Search for a given Debye temperature among crystals of three elements

Which of 9 crystals of three elements has a Debye temperature of 265.4 K, within a tolerance of 10.0 K? To answer this, the Debye temperature is computed for each candidate in turn with MACE-MPA-0 in MACE. For each candidate the mean nearest-neighbour distance is known from prior calculations, as set out below.

<table>
<tr><th>candidate</th><th>structure</th><th>mean nearest-neighbour distance (Å)</th></tr>
<tr><td>ZrTi5O6</td><td>P-62m</td><td>2.067</td></tr>
<tr><td>KFe2S6</td><td>Fd-3m</td><td>2.366</td></tr>
<tr><td>NaZnP</td><td>P4/nmm</td><td>2.668</td></tr>
<tr><td>Hf6GaPb</td><td>Pm-3</td><td>2.815</td></tr>
<tr><td>ZnCd2Te3</td><td>P3m1</td><td>2.785</td></tr>
<tr><td>Ga4CO4</td><td>Cmc2_1</td><td>1.904</td></tr>
<tr><td>Ga2PdPt5</td><td>I4/mmm</td><td>2.784</td></tr>
<tr><td>KPbCl3</td><td>cubic perovskite</td><td>3.088</td></tr>
<tr><td>AlGa2N3</td><td>P3m1</td><td>1.936</td></tr>
</table>

Prior results for crystals of three elements suggest that the Debye temperature is mostly lower where the mean nearest-neighbour distance is larger, and the search makes use of this relation. For NaZnP, the first candidate, the Debye temperature is found to be 323.7 K. Because this value is above the target, the next calculation concerns Hf6GaPb, whose mean nearest-neighbour distance is larger, at 2.815 Å. It returns 224.1 K. A linear estimate based on the last two calculations gives a mean nearest-neighbour distance of approximately 2.754 Å. The search continues with Ga2PdPt5, whose mean nearest-neighbour distance of 2.784 Å is the nearest available, and obtains 260.6 K. With this value the search is complete, as this crystal meets the requirement.